Calculations with PET-MAD-S 1.6+D3(BJ) in UPET determine at which pressure the lattice parameter c of YInN2 (R-3m) reaches 15.98 Å within 0.01 Å. The accessible settings are limited to 0, 1.5, 3 and 4.5 GPa.

The first run, at 4.5 GPa, gives 15.93 Å. 3 GPa is chosen next because the value is too low and pressure usually shortens the lattice parameters. It gives 15.98 Å. The target of 15.98 Å is thus met within tolerance, after two runs.